**Finding a crystal with a set Young's modulus among crystals of four elements**

Which of 10 crystals of four elements had a Young's modulus of 157.67 GPa, within 6.00 GPa? We calculated one candidate after another with SevenNet-l3i5 in SevenNet. Each candidate's volume per atom, taken from earlier calculations, is given in the table.

```
candidate    structure  volume per atom (Å³)
LiBeCuIr         F-43m                 11.01
HfNbCN              C2                 11.70
Mg3Zn2CdO6        P3m1                 13.04
KNaNb2O6           R3m                 13.36
NaLaTiO4          I4mm                 13.15
AlInSbP          P-4m2                 28.19
Sc2GaInS6           Cm                 22.31
Al2GaInN4         P3m1                 12.20
AlCuSb4O12        P2/m                 11.76
Ti4Ni4SiGe3         Pm                 13.83
```

Earlier results for crystals of four elements showed that those with a larger volume per atom mostly had a lower Young's modulus, and this guided the choice.

The Young's modulus of Al2GaInN4, the first candidate, was 211.20 GPa. The result was above the target, so Ti4Ni4SiGe3 came next, at a larger volume per atom of 13.83 Å³. It gave 154.05 GPa. This was the crystal being looked for, and the search ended there.